Which of the films with (11-20) faces had the net spin moment per atom we wanted

Among 11 films with (11-20) faces, we looked for a crystal whose net spin moment per atom came to 0.70 μB, to within 0.08 μB, running PBE in VASP for one candidate at a time. The table below gave the mean nearest-neighbour distance for every candidate, taken from earlier calculations.

\begin{tabular}{lrrr}
\hline
candidate & crystal structure & film & mean nearest-neighbour distance (Å) \\
\hline
MnNiTeSe(11-20) & P3m1 & 5.8 Å & 2.4369 \\
Ni(11-20) & – & 8 Å, Ni at the surface & 2.3850 \\
MnNiAs2(11-20) & – & 7 Å, Mn at the surface & 2.4170 \\
MnCrTe2(11-20) & P-3m1 & 4.2 Å & 2.7352 \\
MgNiO2(11-20) & R-3m & 4.5 Å & 2.0067 \\
MnCdTe2(11-20) & P-3m1 & 4.2 Å & 2.8753 \\
FeNi2Pt(11-20) & P-6m2 & 5.3 Å & 2.4661 \\
NiCu(11-20) & R-3m & 6.3 Å & 2.4322 \\
Mn2TeS(11-20) & R3m & 8.3 Å & 2.4622 \\
Ni2Pd(11-20) & – & 8 Å, Pd at the surface & 2.4577 \\
NdY(11-20) & R-3m & 3.6 Å & 3.5556 \\
\hline
\end{tabular}

Earlier work on films with (11-20) faces had shown that a larger mean nearest-neighbour distance mostly meant a larger net spin moment per atom, so we chose accordingly.

We started with MgNiO2(11-20), which gave 0.33 μB. It was too low, so we went for a crystal with a larger mean nearest-neighbour distance. That was Ni(11-20), at 2.3850 Å, and it came out at 0.68 μB. So this crystal was the one, and the search ended.